A wanted lattice parameter c for Ti2Ta2NbC5 (R3m) by adjusting the pressure

The aim is the pressure at which Ti2Ta2NbC5 (R3m) has a lattice parameter c of 38.2390 Å, to within 0.0100 Å. Calculations use PET-OMat-S in UPET 0.3.1. The choice is limited to 0, 1.5, 3 and 4.5 GPa, since calculations are possible at these settings and at no others.

First, 0 GPa: the run gives 38.3083 Å.

It is known that pressure usually shortens the lattice parameters. Because the current value is too high, the next run used 1.5 GPa and obtained 38.2382 Å.

This is within the tolerance. The search is complete after two runs.

Exactly 38.2390 Å would fall near 1.48 GPa, interpolated from the runs.